At which biaxial strain in the (11-20) plane does the mean nearest-neighbour distance of GeSnTe2 (R-3m) reach 3.0745 Å, within 0.0020 Å? Calculations with MACE-MPA-0 in MACE answer this. The choice is limited to -2, -1, 0, +1 and +2 %, since these are the only settings at which runs can be made.

The search starts at +1 %, with a result of 3.0684 Å. It is known that stretching a crystal usually moves its atoms apart. As the value obtained so far is too low, the search moves to +2 %, and the result there is 3.0734 Å. This meets the target of 3.0745 Å within the tolerance, and no further runs are needed.